# Searching among crystals that contain arsenic for a chosen mean nearest-neighbour distance

Which of 12 crystals that contain arsenic has a mean nearest-neighbour distance of 2.48 Å, within 0.03 Å? Calculations with PET-OMat-S+D3(BJ) in UPET are run for one candidate at a time. The mean atomic mass is already known for every candidate. The table below lists it.

```
candidate	mean atomic mass (u)
AlGa4InAs6 (R3)	72.5
TaNb2AsO10 (P-4)	43.0
Bi4AsSe4Br (C2/m)	130.7
AlGaInAs3 (P1)	72.7
Ga3As2N (I-4m2)	62.2
In5As2P3 (R3m)	81.7
K3Li3AsP (R3m)	30.5
Al2GaAsP2 (P3m1)	43.4
GaIn2SbAs2 (Imm2)	95.2
Ga2CdSnAs4 (I-42m)	83.8
B3AsP2 (Imm2)	28.2
In3As2P (P3m1)	87.5
```

Earlier results for crystals that contain arsenic show that a higher mean atomic mass mostly goes with a larger mean nearest-neighbour distance. This trend guides the choice of candidates. First, Ga3As2N is examined. Its mean nearest-neighbour distance is 2.25 Å. The value falls short of the target, so the search moves to a higher mean atomic mass. The next candidate, Ga2CdSnAs4, has 83.8 u. It yields 2.52 Å. A linear estimate based on the two most recent results suggests a mean atomic mass of about 80.6 u. The nearest remaining crystal is In5As2P3, whose mean atomic mass is 81.7 u. It gives 2.57 Å. The rule of thumb fails for In5As2P3, whose result lies further from the target. Other factors besides the mean atomic mass must play a role. The search proceeds. Since the result is too high, a candidate with a lower mean atomic mass is chosen. AlGaInAs3 has a mean atomic mass of 72.7 u and gives 2.48 Å. With this result the sought crystal is found. The search is complete.